**Control of the density of Al2SbAs (P-4m2) by pressure**

At which pressure does the density of Al2SbAs (P-4m2) reach 4.169 g/cm³, within 0.010 g/cm³? We answer this with r2SCAN calculations in GPAW. Calculations are available only at 0, 1, 2, 3 and 4 GPa.

Starting at 0 GPa gives 3.997 g/cm³. The current value is too low, and pressure raises the density. The search therefore moves to 1 GPa, with 4.057 g/cm³. Linear estimation puts the target at about 2.9 GPa. The nearest setting available is 3 GPa, giving 4.169 g/cm³. This is within tolerance, and the search ends.